### Screening crystals that contain barium by shear modulus

Which of 11 crystals that contain barium has a shear modulus of 95.4 GPa, within 3.0 GPa? Each candidate is calculated in turn. The calculations use PBEsol in the unnamed code. The table below shows the formation energy for each candidate. These values come from earlier calculations.

| candidate | structure | formation energy (eV/atom) |
|---|---|---|
| Ba2Ti2S5O | I4/mmm | −1.9413 |
| BaSr5O6 | P-62m | −2.6965 |
| Ba3ZrSn2O9 | P4/mmm | −2.6701 |
| BaWO4 | I4_1/a | −2.6997 |
| Ba2CaTi3O9 | Cmmm | −3.2039 |
| Ba3LaPb2 | Immm | −0.4542 |
| Ba3HfTi2O9 | Cmm2 | −3.2898 |
| Ba2Cu2O3 | C2/m | −1.6995 |
| Ba2Na4SrCaBi4 | C2/m | −0.7155 |
| Ba2TiTaO6 | Fm-3m | −3.1578 |
| Ba2MgS3 | P-3m1 | −1.8307 |

Among crystals that contain barium, a higher formation energy mostly goes with a lower shear modulus. Earlier results show this. The choice of candidate follows from it.

First candidate: Ba2MgS3. The calculation gives 22.6 GPa.

Too low. The next pick is Ba3HfTi2O9, whose formation energy is lower, at −3.2898 eV/atom. The result is 96.1 GPa.

The match is found. The search ends here, after two runs.